In this section I look for the biaxial strain in the (001) plane that brings the mean nearest-neighbour distance of Ge2TeS (Cm) to 2.5788 Å, within 0.0009 Å, with calculations done in VASP 6.6.1 at the r2SCAN level. Only the settings -2, -1, 0, +1 and +2 % were available for the runs.

The search begins at 0 %, where the result is 2.5848 Å. Since the value is too high and a single run cannot tell which direction to move in, a second run at +2 % was needed, and it gives 2.5722 Å. The last two runs give a straight line that meets the target at roughly +1.0 %, and the run at the closest available setting, +1 %, gives 2.5786 Å. Since this result lies within the tolerance, the search was complete after three runs.

Every run described in this section appears in the table below, ordered from first to last.

| strain (%) | mean nearest-neighbour distance (Å) |
|---|---|
| 0 | 2.5848 |
| 2 | 2.5722 |
| 1 | 2.5786 |